# Setting the lattice parameter a of MgSnN2 (P3m1) by adjustment of the pressure

We seek the pressure at which MgSnN2 (P3m1) attains a lattice parameter a of 3.386 Å, within 0.006 Å, using LDA calculations in CP2K. Calculations are, however, available only at 0, 5, 10 and 20 GPa, so the answer must be drawn from these settings alone.

A first calculation at 5 GPa produces 3.349 Å. 0 GPa is the setting taken next. The reasoning is straightforward: the value is at present too low, and pressure usually shortens the lattice parameters. At 0 GPa the calculation gives 3.387 Å. This falls within the tolerance, and the search concludes after two runs. An interpolation between the calculated points puts the exact value of 3.386 Å at roughly 0.13 GPa.